For Al2Ga2InSb5 (Imm2), the pressure is changed until the mean nearest-neighbour distance is 2.6609 Å, within 0.0060 Å. All runs are done with MACE-MPA-0 in MACE 0.3.16. Only the values 0, 2, 4 and 6 GPa can be sampled in the calculations.

The first run, at 0 GPa, gives 2.7046 Å. The last value was too high. It is known that pressure usually brings the atoms closer together. This points to 4 GPa as the next setting. The run gave 2.6439 Å. A straight line through the last two runs reaches the target at about 2.9 GPa. The nearest available setting is 2 GPa, which gives 2.6715 Å. The results for 2 GPa and 4 GPa lie on either side of the target of 2.6609 Å. These settings are neighbours. Neither is within the tolerance, so no setting fits. The nearest result is 2.6715 Å, from 2 GPa. Between the two, a straight line reaches the target at about 2.8 GPa.